For Si (diamond), we search for the shear strain between [110] and [001] that gives a mean nearest-neighbour distance of 2.3357 Å within 0.0010 Å, calculating each setting with PBEsol in VASP 6.6.1. Keep in mind that calculations are available only at 0, +1.8, +3.6 and +5.4 %, so the answer has to be one of these settings.

A first run at 0 % gives 2.3535 Å.

Result of the first run, at an extreme setting: too high. Settings on one side are therefore excluded, and +3.6 % is run next. It gives 2.3359 Å. That is close enough to the target of 2.3357 Å, and the search ends after two runs.